The task is to find which of 10 crystals of three elements has a refractive index of 3.30, within 0.06. We calculate the refractive index one candidate at a time with r2SCAN+D3(BJ)-ATM in the unnamed plane-wave code. We already know the band gap of each candidate from earlier calculations, listed here.

```
candidate,structure,band gap (eV)
Li4ClF3,Pm-3m,8.582
Sc4InN5,C2/m,1.104
YAlO3,R-3c,5.680
BaZrO3,I4/mcm,3.763
TiZnN2,P3m1,1.344
Si3GeO8,P1,5.782
ZnGeO3,R-3,3.243
CaTiO3,P4mm,2.600
HfTiO4,I4_1md,2.790
NbCu3S4,P-43m,1.823
```

Within crystals of three elements, a larger band gap mostly means a lower refractive index, as earlier results show. This trend steers the selection.

The search begins with HfTiO4. Its refractive index comes out at 2.36.

The result falls short of the target. We move to a smaller band gap and take TiZnN2 (1.344 eV), which yields 3.27.

This crystal meets the target of 3.30, so the search ends after two runs.